## A target formation energy among crystals of space group R3 that contain sulfur

Which of these 11 crystals of space group R3 that contain sulfur has a formation energy of −0.26 eV/atom, within 0.04 eV/atom? We find out by calculating one candidate after another with r2SCAN in the unnamed code. The table lists the volume per atom of every candidate, taken from earlier calculations.

```
candidate   volume per atom (Å³)
Na2Nb2S3O3                 16.64
Hg6Se5S                    28.95
NbAgS3                     21.01
Zn6Se5S                    22.20
Cd6Se5S                    28.25
Mg2GeSnS6                  20.05
Mg6Se5S                    25.66
Na2Sb2S3O3                 18.70
LiTa2AgS6                  19.84
Na2Ta2S3O3                 16.31
AlGaIn2S6                  19.92
```

For crystals of space group R3 that contain sulfur, earlier results point one way: a larger volume per atom mostly comes with a higher formation energy. The choice of candidate follows this.

Zn6Se5S first. Its formation energy is −0.86 eV/atom. The result is below the target, so we move to a larger volume per atom. Cd6Se5S has 28.25 Å³ and gives −0.77 eV/atom. The value falls short. A larger volume per atom should help, so Hg6Se5S, at 28.95 Å³. It gives −0.24 eV/atom. This crystal meets the condition, and the search ends here.